### Matching a target product of resistivity and mean free path within a set of crystals that contain indium

For 11 crystals that contain indium, the product of resistivity and mean free path is computed candidate by candidate with PBEsol in VASP until one reaches 5.13 ×10⁻¹⁶ Ω m² within 0.30 ×10⁻¹⁶ Ω m².

Previously calculated Fermi velocities for all candidates are as follows.

| candidate | structure | mean Fermi velocity (×10⁵ m/s) |
|---|---|---|
| InTl | R-3m | 11.993 |
| InHg | R-3m | 12.759 |
| InMo3 | P4/mmm | 3.313 |
| InNiCu | I4mm | 6.963 |
| Al3In | I4/mmm | 14.119 |
| LiIn2Rh | Heusler | 9.083 |
| ZnInGe | half-Heusler | 9.271 |
| InNi2Cu | I4/mmm | 6.623 |
| AlInSbN | R3m | 4.604 |
| InCuAu2 | I4/mmm | 13.240 |
| In3Ag | P-3m1 | 10.381 |

Candidates are ordered using a trend found earlier for crystals that contain indium, in which a higher Fermi velocity mostly goes with a smaller product of resistivity and mean free path.

The first candidate, InMo3, gives a product of resistivity and mean free path of 14.95 ×10⁻¹⁶ Ω m².

This is above the target, so the next candidate has a higher Fermi velocity: LiIn2Rh, with a Fermi velocity of 9.083 ×10⁵ m/s. It gives 9.35 ×10⁻¹⁶ Ω m².

From a linear fit to the last two results, the target corresponds to a Fermi velocity near 13.431 ×10⁵ m/s. InCuAu2, at 13.240 ×10⁵ m/s, is calculated next: 8.24 ×10⁻¹⁶ Ω m².

Since the result is too high, the next candidate has a higher Fermi velocity. Al3In, with 14.119 ×10⁵ m/s, gives 5.26 ×10⁻¹⁶ Ω m².

With this result, the crystal matching the target of 5.13 ×10⁻¹⁶ Ω m² is found.